We want the strain along [11-20] under uniaxial stress at which MgH2O2 (P-3m1) has a volume per atom of 7.85 Å³, within 0.01 Å³. The calculations for this are done with PBE+D3(BJ) in Quantum ESPRESSO. One practical point before we go on: calculations can be done only at -1, -0.5, 0, +0.5 and +1 %.

The first run, at +0.5 %, gives 7.92 Å³. So far the value is too high. Here some physics helps: stretching a crystal usually gives it more volume. Following that, we try 0 % and get 7.89 Å³. Following a straight line through the last two runs, the target should be at about -0.67 %. So we try -0.5 %, the nearest available setting, and get 7.87 Å³. A straight line through the last two runs reaches the target at about -1.00 %. The nearest setting available is -1 %, and it gives 7.85 Å³. We have hit the target of 7.85 Å³ closely enough, so no more runs are needed. In total the search took four runs.

To sum up, this table shows each run we made, in the same order as in the text.

| strain (%) | volume per atom (Å³) |
|---|---|
| 0.5 | 7.92 |
| 0 | 7.89 |
| -0.5 | 7.87 |
| -1 | 7.85 |